Calculations with PBE in GPAW 26.7.0 are used to find out at which pressure the lattice parameter a of TaVS5 (I4mm) equals 6.317 Å, within 0.001 Å. Only the following settings are available for runs: 0, 1, 2 and 3 GPa.

We begin at 0 GPa and obtain 6.329 Å. Because pressure usually shortens the lattice parameters, a result that is too high points toward 2 GPa. Running at 2 GPa, we obtain 6.308 Å.

From a straight line through the last two points we estimate 1.1 GPa. The closest setting available is 1 GPa, giving 6.316 Å. This result is close enough to the target of 6.317 Å, and we stop here after three runs.